Using rev-vdW-DF2 in CP2K 2026.2, we look for the pressure that brings the volume per atom of Si7GeC6 (R3m) to 11.910 Å³, within 0.030 Å³. Any answer must be taken from the settings that can actually be run, which are 0, 1.5, 3 and 6 GPa.

The search begins with a run at 0 GPa, giving 12.043 Å³.

As pressure lowers the volume per atom, and the result so far is too high, 1.5 GPa is tried next. It yields 11.908 Å³.

The result lies within the tolerance, which ends the search after two runs.

If we interpolate between the runs, exactly 11.910 Å³ corresponds to about 1.48 GPa.